We want the mean nearest-neighbour distance of W3MoO12 (P4/mmm) to equal 1.8817 Å, within 0.0010 Å. The setting we vary is the strain along [100] under uniaxial stress. Each run is a PBEsol calculation in VASP. Only the following settings can be chosen for a run: -3, -2, -1 and 0 %.

Our starting point is 0 %. There the calculation gives 1.9002 Å. The current value is too high. Here the physics helps, since stretching a crystal usually moves its atoms apart. The next setting is therefore -1 %. It gives 1.8913 Å.

The last two runs define a straight line. That line hits the target near -2.1 %. We run at -2 %, the nearest setting, and obtain 1.8822 Å. That is what we wanted. The target of 1.8817 Å is reached within the tolerance, and the search ends after three runs.